The question was which of these 10 gallium-doped crystals reaches a substitution energy of 0.60 eV, give or take 0.08 eV. I worked through them one by one with PET-OMat-S in UPET 0.3.1.

From earlier calculations, the change in volume per atom of each candidate is already known:

\begin{tabular}{lrrr}
\hline
candidate & crystal structure & defect & change in volume (\%) \\
\hline
SnC & P3m1 & Ga-doped, cell of 30 atoms & -1.20 \\
W3MoSi8 & Cmmm & Ga-doped, cell of 36 atoms & 0.49 \\
CuAgHgGeTe4 & I-4 & Ga-doped, cell of 32 atoms & -0.30 \\
Si5Ge6Sn & P3m1 & Ga-doped, cell of 36 atoms & 0.37 \\
W4Si7Ge & Amm2 & Ga-doped, cell of 24 atoms & 0.76 \\
Mg2Zn5O7 & R3m & Ga-doped, cell of 42 atoms & 0.60 \\
Si3Sn & P3m1 & Ga-doped, cell of 36 atoms & -1.25 \\
La5Sb3 & P6\_3/mcm & Ga-doped, cell of 32 atoms & -0.27 \\
Al3Ni2 & P-3m1 & Ga-doped, cell of 30 atoms & 0.05 \\
Si3N4 & I-43d & Ga-doped, cell of 28 atoms & 2.41 \\
\hline
\end{tabular}

I chose with one rule in mind: for gallium-doped crystals, earlier results show the change in volume per atom and the substitution energy mostly rise together, so a larger change in volume per atom points to a higher substitution energy.

1. The first candidate was Ga-doped CuAgHgGeTe4. Its substitution energy is -0.66 eV.
2. Too low. Next I took Ga-doped W4Si7Ge, whose change in volume per atom is larger (0.76 %), and got 0.57 eV.

So this one fits, and I did not need to look further.